## Which of the crystals with the rutile structure has the wanted maximum zone-centre phonon frequency without LO shift

Aim: among 10 crystals with the rutile structure, find one with a maximum zone-centre phonon frequency without LO shift of 470.9 cm⁻¹, within 20.0 cm⁻¹. Candidates are calculated one by one with PBE in Quantum ESPRESSO. Values of volume per atom for the candidates come from earlier calculations and are given below.

| candidate | volume per atom (Å³) |
|---|---|
| PbCl2 | 34.6 |
| MgH2 | 10.2 |
| SnO2 | 12.5 |
| MgCl2 | 22.6 |
| HfO2 | 12.8 |
| GeO2 | 9.8 |
| PbO2 | 14.8 |
| CaF2 | 16.4 |
| TiO2 | 10.7 |
| CaCl2 | 29.1 |

In earlier results for crystals with the rutile structure, the maximum zone-centre phonon frequency without LO shift was mostly lower where the volume per atom was larger. This rule, limited to crystals with the rutile structure, informs the selection. The search starts with HfO2, whose maximum zone-centre phonon frequency without LO shift comes out at 770.6 cm⁻¹. Since the value is too high, CaF2 is chosen for its larger volume per atom of 16.4 Å³. Its result is 412.9 cm⁻¹. On a linear estimate the target needs a volume per atom of about 15.8 Å³. Among the remaining candidates, PbO2 is closest at 14.8 Å³. Its result is 577.0 cm⁻¹. The search stops here without a result. The target was 470.9 cm⁻¹. Going by the rule and the values gathered, the volume per atom should lie between 14.8 Å³ and 16.4 Å³, yet no candidate still to be tried falls within those bounds. CaF2 came closest, at 412.9 cm⁻¹.